Which of the crystals of space group Cmm2 that contain sulfur has the density we want

The goal: among 12 crystals of space group Cmm2 that contain sulfur, find a density of 3.2 g/cm³. Within 0.1 g/cm³ is fine. The density comes from PBEsol, run in GPAW, candidate by candidate.

Here's the mean atomic mass of each candidate. That part is known already.

```
candidate    mean atomic mass (u)
Na2Cd3Se2S2                  67.3
Mg3ZnSe2S2                   45.0
ZnIn2Se2S2                   73.9
TiNbV2S8                     41.6
SiGeSn2S8                    49.6
Ti2VWS8                      48.9
Mg3CdSe2S2                   50.9
ZnCd3Se2S2                   78.1
NbAu3Te2S2                  125.4
NbAg3Te2S2                   92.0
Mg3HgSe2S2                   61.9
YScAg2S4                     59.7
```

Here is a useful trend. Among crystals of space group Cmm2 that contain sulfur, when the mean atomic mass is higher, the density is mostly higher too. Earlier results show this. We follow it.

1. For NbAg3Te2S2, the density is 5.8 g/cm³. That's our starting point.
2. That's above the target. We go for a lower mean atomic mass: Mg3ZnSe2S2, with 45.0 u. Result: 3.2 g/cm³.

That is close enough to 3.2 g/cm³. We are done after two runs.